**A search through crystals of three elements for a specific minimum direct gap**

Out of 14 crystals of three elements, the goal is one with a minimum direct gap of 1.726 eV, within 0.100 eV. Candidates are calculated one after another with MS2 in GPAW. The crystal structures were relaxed beforehand with PBEsol, not with the method used for these values.

The mean atomic mass of each candidate, known in advance, is listed here.

\begin{tabular}{lrr}
\hline
candidate & structure & mean atomic mass (u) \\
\hline
SnSiO4 & I4\_1/amd & 35 \\
SrAs2O6 & P-31m & 37 \\
CdZnS2 & P3m1 & 60 \\
Al2GaP3 & P3m1 & 36 \\
AlGaO3 & Cm & 29 \\
AlCuO2 & P6\_3/mmc & 31 \\
ZnTeO4 & F-43m & 43 \\
Cd2SeS & R3m & 84 \\
SrBi2O6 & P-31m & 67 \\
ZrSiO4 & I4\_1/amd & 31 \\
ScInO3 & P3m1 & 42 \\
ZnSiN2 & Pna2\_1 & 30 \\
TaNbN2 & Imm2 & 75 \\
ZrGeO4 & P4/nbm & 38 \\
\hline
\end{tabular}

Earlier results for crystals of three elements show that those with a higher mean atomic mass mostly have a smaller minimum direct gap. That is a useful guide when choosing the next candidate. Starting with Al2GaP3, the result is 2.676 eV. Too high. A higher mean atomic mass should help, so ZnTeO4 is next, with a mean atomic mass of 43 u, and it gives 2.149 eV. That is too high, so the next candidate should have a higher mean atomic mass: CdZnS2, with 60 u. It gives 1.785 eV. So this crystal is the one, found after three runs.